Picking one of the crystals that contain silver by its density

Out of 14 crystals that contain silver, we wanted the one whose density is 9.45 g/cm³, give or take 0.30 g/cm³. Each candidate was calculated in turn with PET-OMat-S, using UPET 0.3.1. Before starting, we already had the mean atomic mass for all candidates, given in the following table.

```
candidate    structure  mean atomic mass (u)
CuAgSnBi          Pmm2                 124.8
CrAgSe2           R-3m                  79.5
Ag2SnPbSe4         I-4                 107.2
Y2CoAgBi2          R3m                 127.1
NiAg2Sn         Pmn2_1                  98.3
AlCu2Ag           R-3m                  65.5
ZnAgAuGeTe4         P2                 119.2
AlAgO2        P6_3/mmc                  41.7
AgSnSb3             Cm                 118.4
AgF          rock salt                  63.4
Cd3CoAgAu3        P4mm                 136.9
Cu2AgBi          F-43m                 111.0
AgAu7            Fm-3m                 185.8
TlAgSn2P4          I-4                  84.2
```

Among crystals that contain silver, a higher mean atomic mass has mostly gone with a higher density in earlier results. I used that to guide the choice.

Starting with Cd3CoAgAu3, the calculated density is 12.55 g/cm³. The value is too high. Going to a lower mean atomic mass leads to NiAg2Sn at 98.3 u, which gives 9.60 g/cm³. That is close enough to 9.45 g/cm³, so the search stops with this crystal.